We want the strain along [010] under uniaxial stress at which Li2HgGeO4 (C222_1) has a volume per atom of 12.713 Å³. A tolerance of 0.009 Å³ is allowed. The runs use PBEsol in Quantum ESPRESSO 7.5. Runs are possible only at -1.5, 0, +1.5 and +3 %.

The search begins at -1.5 %, where the value is 12.536 Å³. We try 0 % next, because the value is too low and stretching a crystal usually gives it more volume. The run gives 12.592 Å³. The linear estimate from the last two runs is about +3.2 %. We take +3 %, the closest available setting. The result is 12.716 Å³. This is within the tolerance. The search ends after three runs.